Searching among films with (110) faces that contain antimony for a wanted surface energy

We want to find, among 12 films with (110) faces that contain antimony, a crystal with a surface energy of 1.59 J/m², allowing 0.05 J/m² either way. The surface energy is calculated for one candidate after another with PET-OMat-S in UPET.

From earlier calculations, we already know the mean nearest-neighbour distance of each candidate. They are listed here.

```
candidate       crystal structure    film  mean nearest-neighbour distance (Å)
InAlSb2(110)                I-42d   9.0 Å                                 2.73
GeSnSb2(110)                I-42d   8.6 Å                                 2.84
MnPtSb(110)          half-Heusler   4.4 Å                                 2.57
ZnSnSb2(110)                I-42d   4.4 Å                                 2.71
LaSb2(110)                   Cmce   6.6 Å                                 3.06
TaCoSb(110)          half-Heusler   8.4 Å                                 2.49
ZnCdSb4(110)                 F222   9.2 Å                                 2.77
AlInSbAs(110)              P222_1   8.8 Å                                 2.58
Ni3Sn2Sb2(110)               C2/m  11.4 Å                                 2.55
TaFeSb(110)          half-Heusler   8.3 Å                                 2.47
LiMgSb(110)          half-Heusler  15.6 Å                                 2.73
VFeSb(110)           half-Heusler   8.1 Å                                 2.40
```

Among films with (110) faces that contain antimony, earlier results show that the surface energy is mostly lower when the mean nearest-neighbour distance is larger. This guides our choice of candidate.

1. The first candidate is GeSnSb2(110), and its surface energy comes out as 0.25 J/m².
2. Since the value falls short, we look for a smaller mean nearest-neighbour distance. VFeSb(110) has 2.40 Å, and its result is 1.59 J/m².

This crystal matches the target closely enough, and the search is complete.